Calculations with r2SCAN in the unnamed plane-wave code are used to identify which of 9 films that contain oxygen reaches an ionisation energy of 5.818 eV, within 0.100 eV. The candidates are treated one at a time. The following table gives the mean nearest-neighbour distance for every candidate, taken from earlier calculations.

| candidate | crystal structure | film | mean nearest-neighbour distance (Å) |
|---|---|---|---|
| HgSO4(100) | Pmn2_1 | 6.6 Å | 1.61 |
| CaSO4(001) | Cmcm | 10.5 Å | 1.62 |
| CaZnO2(11-20) | R-3m | 8.0 Å | 2.14 |
| Ba2HfO4(001) | I4/mmm | 13.3 Å | 2.27 |
| TiWO5(100) | Pmn2_1 | 5.7 Å | 1.78 |
| Mg3ZnO4(11-20) | R-3m | 6.0 Å | 1.99 |
| LiTaO3(11-20) | R3c | 7.8 Å | 1.90 |
| Y2Hf2O7(010) | C2/m | 14.1 Å | 2.01 |
| BeO(101) | P4_2/mnm | 9.3 Å | 1.56 |

Previous results for films that contain oxygen reveal that the mean nearest-neighbour distance and the ionisation energy tend to move in opposite directions, those with a larger mean nearest-neighbour distance mostly having a lower ionisation energy. This helps to narrow the search.

Calculated first, HgSO4(100) has an ionisation energy of 7.759 eV. With the value above the target, LiTaO3(11-20) is chosen for its larger mean nearest-neighbour distance of 1.90 Å. Its result is 7.333 eV. Since the value is too high, the next candidate should have a larger mean nearest-neighbour distance. CaZnO2(11-20), with 2.14 Å, gives 4.096 eV. A linear estimate from the last two results gives a mean nearest-neighbour distance of about 2.01 Å. Y2Hf2O7(010) is nearest among those left. Its mean nearest-neighbour distance is 2.01 Å, and it gives 5.821 eV. This crystal is therefore the one sought, and the search ends here.